Target: a band gap of 3.1 eV, within 0.1 eV. Candidates: 11 crystals of space group R-3m. Each is calculated in turn with OFR2 in VASP 6.6.1. Volume per atom for each candidate, from earlier calculations:

| candidate | volume per atom (Å³) |
|---|---|
| CdCN2 | 13.2 |
| BP | 11.8 |
| ZnCN2 | 10.5 |
| Ta5Nb | 18.3 |
| MgSn2As2 | 23.4 |
| MgCN2 | 10.7 |
| HfZn3Ga3 | 17.3 |
| SrCN2 | 16.9 |
| MgSn2Bi2 | 29.1 |
| BSb | 18.4 |
| BAs | 13.9 |

For crystals of space group R-3m, earlier results indicate that the band gap is mostly smaller where the volume per atom is larger. The search uses this to decide which candidate to try.

Starting with MgSn2Bi2 gives a band gap of 0.0 eV. Too low, so the search moves to a smaller volume per atom. SrCN2 has 16.9 Å³ and gives 3.1 eV. This is the crystal searched for. The search ends.